## Search over strain along [0001] under uniaxial stress for a target maximum zone-centre phonon frequency without LO shift of GaN (wurtzite)

The aim is to find the strain along [0001] under uniaxial stress at which GaN (wurtzite) has a maximum zone-centre phonon frequency without LO shift of 668.4 cm⁻¹ to within 2.0 cm⁻¹. Each run is a PBEsol calculation in VASP. Only -2, -1, 0, +1 and +2 % can be used as settings for the runs.

The search begins at 0 %, with a result of 677.1 cm⁻¹. The value is above the target. To see the direction of change, the next run is at +2 %, which gives 657.3 cm⁻¹.

By a linear estimate, the target lies at about +0.9 %. The next run uses +1 %, the nearest available, and gives 667.5 cm⁻¹. The tolerance is met, and the search concludes.